Calculations with r2SCAN in VASP 6.6.1 are used to find the strain along [0001] under uniaxial stress at which HfSiC2 (R3m) has a minimum direct gap of 1.636 eV, within 0.006 eV. Only the settings -2, -1, 0, +1 and +2 % are supported for runs.

A first calculation at 0 % gives 1.596 eV. With one result too low and no direction known, the next run goes to -2 %. It gives 1.653 eV. From the last two runs, a linear estimate places the target at about -1.4 %. At -1 %, the nearest setting available, the result is 1.625 eV. Between -2 % and -1 % the result passes the target of 1.636 eV, but both values stay outside the tolerance and no further setting is available. The best result is 1.625 eV, at -1 %. A straight line through the two results reaches the target at about -1.4 %.